This section seeks the share of Si replaced by Sn that brings the Young's modulus of SiGe (zinc blende) to 67 GPa within 3 GPa, using a series of PET-OMat-S calculations in UPET. The set of settings at which calculations were possible is limited to 0, 25, 50, 75 and 100 %.

At 50 %, the initial run yields 87 GPa. This value is too high. Since a single run does not indicate in which direction to proceed, a second calculation is made at 75 %, which yields 76 GPa. A straight line through the last two results reaches the target at about 95 %. The nearest available setting is 100 %, which gives 67 GPa. The result is therefore within the tolerance, and the search concludes.